Matching a set ionisation energy within films with (11-20) faces

Candidates: 10 films with (11-20) faces. Target: an ionisation energy of 5.40 eV, within 0.06 eV. Method PBE0, code unnamed, one candidate per run. All calculations start from structures previously relaxed with PBE. The band gap of each candidate is known from previous calculations:

\begin{tabular}{lrrr}
\hline
candidate & crystal structure & film & band gap (eV) \\
\hline
Si5Sn(11-20) & P3m1 & 8.0 Å, H-capped & 2.482 \\
In2CS(11-20) & R3m & 9.6 Å & 1.480 \\
Sc2SeC(11-20) & R3m & 5.7 Å & 2.094 \\
Ga3InSb4(11-20) & R3m & 11.2 Å & 1.613 \\
Cd3Hg2SeS4(11-20) & R3m & 8.5 Å & 2.649 \\
KYF4(11-20) & R-3m & 4.0 Å & 9.120 \\
In4P3N(11-20) & R3m & 10.2 Å & 1.759 \\
Zn2Cd2Te3Se(11-20) & R3m & 11.1 Å & 2.721 \\
Ga5As2P3(11-20) & R3m & 7.9 Å & 2.510 \\
Ga2InAs2P(11-20) & P3m1 & 6.2 Å & 1.713 \\
\hline
\end{tabular}

In earlier results for films with (11-20) faces, the ionisation energy is mostly higher when the band gap is larger. This is used to choose the next candidate.

The first candidate is Sc2SeC(11-20), with a calculated ionisation energy of 4.32 eV.

Since the value is below the target, a candidate with a larger band gap follows: Cd3Hg2SeS4(11-20), at 2.649 eV. Result: 6.71 eV.

A straight line through the last two results puts the target at a band gap of about 2.345 eV. Of the remaining candidates, Si5Sn(11-20) comes nearest, with 2.482 eV. It gives 5.44 eV.

This is the crystal that was looked for, after three runs.